Calculations with r2SCAN-L in VASP are used to find the biaxial strain in the (001) plane at which HfSiO4 (I4_1/amd) has a minimum direct gap of 5.82 eV, to within 0.01 eV. At settings other than -1, -0.5, 0, +0.5 and +1 %, no runs could be done.

A first run at 0 % results in 5.98 eV.

This is too high, and one run does not show which way to go, so a second run is made at +0.5 %. It gives 5.90 eV.

The last two runs give a linear estimate of about +1.00 %. The nearest setting to this is +1 %, where the result is 5.82 eV.

The result lies close enough to 5.82 eV to count as a match, and the search stopped here.